Find the strain along [0001] under uniaxial stress at which Mg4SiGeO8 (P3m1) has a mean nearest-neighbour distance of 1.777 Å, within 0.001 Å. The runs use rigid-ion Morse in LAMMPS 22 Jul 2025. Only the settings -1.6, -0.8, 0, +0.8 and +1.6 % can be used for runs.

Run 1, at 0 %, gives 1.779 Å. The value is too high. We know that stretching a crystal usually moves its atoms apart, so -1.6 % is the setting to try, and it yields 1.774 Å.

A straight line through the last two runs reaches the target at about -0.64 %. The nearest available setting is -0.8 %, which gives 1.777 Å. Close enough to 1.777 Å, within the tolerance. Done.